## Which pressure gives HfCdB2O6 (R-3) the density we want

Goal: find the pressure at which the density of HfCdB2O6 (R-3) is 6.53 g/cm³, give or take 0.01 g/cm³. The calculations are done with PBEsol in Quantum ESPRESSO. Runs can only be done at the following settings: 0, 1.5, 3, 4.5 and 6 GPa.

Starting at 1.5 GPa, we get 6.33 g/cm³. The value so far is too low. Since pressure raises the density, the next setting to try is 4.5 GPa, and it gives 6.46 g/cm³. The last two runs, joined by a straight line, point to about 6.1 GPa. So we take 6 GPa, the closest available setting, which gives 6.52 g/cm³. This is close enough to the target of 6.53 g/cm³, which ends the search after three runs.